The goal is a mean nearest-neighbour distance of 2.2973 Å for ZrBeSi (P6_3/mmc), within 0.0030 Å. We vary the biaxial strain in the (11-20) plane and calculate each setting with PBEsol in Quantum ESPRESSO. We can run the calculations only at -3, -2, -1 and 0 %.

We begin with -2 %, which gives 2.3197 Å. With the value too high, we turn to -3 %, because stretching a crystal usually moves its atoms apart. This run gives 2.2989 Å. The result falls within the tolerance, and we stop after two runs.